Goal: the share of In replaced by Ga at which ScIn3O6 (R3) has a maximum zone-centre vibration frequency of 635 cm⁻¹, within 3 cm⁻¹. Calculations with PBE in VASP. Runs are possible only at 0, 33.3, 66.7 and 100 %.

Run 1, at 33.3 %, gives 597 cm⁻¹. Too low. A second run at 0 % shows which way to go. It gives 583 cm⁻¹.

Wrong direction. Next 100 %, on the other side: 635 cm⁻¹. The target of 635 cm⁻¹ is met within tolerance, so the search stops here.